For InSe (P6_3/mmc) I look for the pressure that brings the mean nearest-neighbour distance to 2.633 Å within 0.001 Å. The runs are r2SCAN+D3(BJ) calculations done in VASP. I can only run calculations at the following settings: 0, 0.5, 1 and 2 GPa.

A first calculation at 0.5 GPa yields 2.638 Å. The value so far is too high. Since pressure usually brings the atoms closer together, I move to 1 GPa, which gives 2.633 Å. With this value inside the tolerance, the search is complete after two runs.